The target is an effective hole mass of 0.116 mₑ, within 0.010 mₑ. The candidates are 13 crystals that contain antimony. Each is calculated in turn with PBEsol in VASP.

Each candidate's band gap was calculated before. The values are listed here.

```
candidate     structure  band gap (eV)
Al2Ga2SbAs3          C2            0.7
Al2SbAs            Ima2            0.5
Al3Ga2Sb5          Imm2            0.8
Al5InSbAs5           Pm            0.8
Al2Ga2SbAsP2         C2            0.9
Al4SbAs2P            Cm            0.8
AlSb           wurtzite            1.0
Mg2Ge2Sb3As          C2            0.3
Li2NbSbO6          Amm2            1.5
Al3Ga2SbAs4       I-4m2            0.8
Sc2Al2GaSb5          Cm            0.7
B4Sb3P            P-43m            0.8
Rb2KAu3Sb2         R-3m            1.1
```

The choice rests on earlier results for crystals that contain antimony. There, a larger band gap mostly comes with a larger effective hole mass.

1. The first calculation is for Al2Ga2SbAsP2. It yields 0.222 mₑ.
2. This is too high. So a crystal with a smaller band gap comes next. That is Al3Ga2Sb5, with a band gap of 0.8 eV. It gives 0.115 mₑ.

The result meets 0.116 mₑ. So this crystal is the answer.